Finding the share of Sn replaced by Ge that gives SiSn (rock salt) a chosen lattice parameter a

For SiSn (rock salt), I searched for the share of Sn replaced by Ge that gives a lattice parameter a of 5.36 Å within 0.02 Å, using calculations with PBE in the unnamed plane-wave code. Only 0, 25, 50, 75 and 100 % could be used as settings in my runs.

My first run, at 100 %, gave 5.24 Å.

The starting setting was already at the limit of the range, and the value was too low, so only one direction was left to search. The run with 50 % gave 5.47 Å.

A linear estimate from the last two runs put the target at about 74 %. I could not use that value exactly, so I ran 75 % instead and obtained 5.36 Å.

That is close enough to the target of 5.36 Å, and the search ended after three runs.